At which biaxial strain in the (110) plane does the volume per atom of Co4NiSi10 (I4/mmm) reach 12.680 Å³, within 0.010 Å³? We answer this with PET-OMat-S calculations in UPET 0.3.1. Runs can be performed at -3, -2, -1 and 0 %, but not at any intermediate setting.

Starting at 0 %, we obtain 12.851 Å³. The value we have is too high, and stretching a crystal usually gives it more volume. This places the next run at -2 %, which returns 12.683 Å³. This matches the target of 12.680 Å³ within the tolerance, so the search ends.